Which of the point defects in crystals that contain carbon has the wanted change in volume per atom

Among 11 point defects in crystals that contain carbon, we look for one whose change in volume per atom is 2.836 %, allowing 0.400 %. Each candidate's change in volume per atom is calculated in turn using PBEsol in VASP. For reference, the table lists the distance to the site's neighbours of each candidate, taken from earlier calculations.

```
candidate    crystal structure                                                              defect  mean distance to neighbours (Å)
Nb4CN3                    Cmmm                                                             16.7% B                           2.2279
Nb3Al2Mo3C4              P-3m1                                                            16.7% Ti                           2.1686
SiC                     Cmc2_1  B-doped, +2% biaxial strain in the (11-20) plane, cell of 32 atoms                           1.9660
ZrSiC2                    P3m1                                          Sc-doped, cell of 32 atoms                           2.1533
Ti3AlC                   Pm-3m                                          La-doped, cell of 40 atoms                           2.3312
Si6GeC5                     Cm                                                            16.7% Sb                           2.3048
Ti2AlC                P6_3/mmc                                           P-doped, cell of 32 atoms                           2.2653
Ti6CN5                    P2/m                                                               20% P                           2.3509
Ti3WC4                    R-3m                                                             8.33% V                           2.1149
Nb2SnC                P6_3/mmc                                           O-doped, cell of 32 atoms                           2.1996
HfTi2CN2                  Imm2                                          Mo-doped, cell of 30 atoms                           2.2058
```

For point defects in crystals that contain carbon, earlier results indicate that the distance to the site's neighbours and the change in volume per atom mostly rise together, with a larger distance to the site's neighbours going with a larger change in volume per atom. We let this guide the search.

For the first candidate, O-doped Nb2SnC, the calculation gives −0.124 %.

The value is too low. A larger distance to the site's neighbours should help, so we take Si6GeC5 with 16.7% Sb, whose distance to the site's neighbours is 2.3048 Å, and obtain 9.019 %.

On a straight line through the last two points, the target corresponds to a distance to the site's neighbours of about 2.2337 Å. We therefore take Nb4CN3 with 16.7% B, whose distance to the site's neighbours of 2.2279 Å is the closest left, and obtain 1.447 %.

Drawing a straight line through the last two results, we expect the target near a distance to the site's neighbours of 2.2420 Å. The closest remaining candidate is P-doped Ti2AlC (2.2653 Å), which yields 2.657 %.

This crystal satisfies the target of 2.836 %, which ends the search.